The strain along [0001] under uniaxial stress at which Ga4InAs2P3 (R3m) attains a chosen density

Using VASP with PBE, we looked for the strain along [0001] under uniaxial stress at which Ga4InAs2P3 (R3m) attains a density of 4.524 g/cm³, accepting results within 0.004 g/cm³. Runs are available at 0, +1, +2 and +3 % and at no other settings.

Beginning at +1 %, we find 4.551 g/cm³. The value so far is too high. Since stretching a crystal usually lowers its density, the next run moved to +3 %, which gave 4.493 g/cm³. From a straight line through the last pair of results, the target should be reached near +1.9 %. The nearest setting available to us is +2 %, and it yields 4.523 g/cm³. That result lies within the tolerance, and no further runs were needed. The search took three runs in total.